You wanted to know what biaxial strain in the (001) plane brings the strain normal to the plane of LaAu (Cmcm) to 1.007 %, give or take 0.100 %. I ran PET-OMat-S calculations in UPET to find out. The calculations can only be run at -1, -0.5, +0.5 and +1 %.

Starting at -0.5 %, I obtained 0.507 %. So far the value had come out too low. As a crystal that is stretched in a plane usually gets thinner across it, the sensible next step was -1 %, and that run gave 1.058 %. That falls within the tolerance, so no further runs were needed.